### Tuning the lattice parameter c of Si5Ge6Pb (Cm) by share of Ge replaced by C

The aim of this series is to determine at which share of Ge replaced by C the lattice parameter c of Si5Ge6Pb (Cm) reaches 6.38 Å, within 0.08 Å. Calculations with PBEsol in VASP 6.6.1 are used to answer this. Runs are possible at 0, 33.3, 50, 83.3 and 100 % and at no other settings.

The initial run was made at 33.3 % and produced 7.48 Å. To determine the direction of change, given that the value is too high, a second run was made at 0 %. It produced 8.01 Å. The last step went in the wrong direction, so the next run was made on the other side, at 50 %. It gave 7.33 Å. The direction of the last step was correct, but its size was not sufficient. Proceeding further to 83.3 % gave 6.68 Å. A linear estimate from the last two results places the target at about 99 %. The run was made at 100 %, the closest setting available, and yielded 6.38 Å. The result is within the tolerance, so no further runs are required.